## Finding the biaxial strain in the (001) plane at which Si3Ge (Pmn2_1) reaches a chosen strain normal to the plane

Our question concerns Si3Ge (Pmn2_1): what biaxial strain in the (001) plane brings its strain normal to the plane to -1.385 %, give or take 0.100 %? To find out, we run Tersoff calculations in LAMMPS. The set of possible settings is fixed: runs can be made at -1.5, -0.75, +0.75 and +1.5 %, but not at any other value.

As a starting point we take -1.5 %, and the result is 1.435 %.

Since the value is too high and a crystal that is stretched in a plane usually gets thinner across it, there is no need to test settings on the other side. The next run, at +0.75 %, produces -0.696 %.

A linear estimate from the last two runs puts the target at roughly +1.48 %. The nearest setting available is +1.5 %, which gives -1.407 %.

This meets the target of -1.385 % within the tolerance, and the search is complete.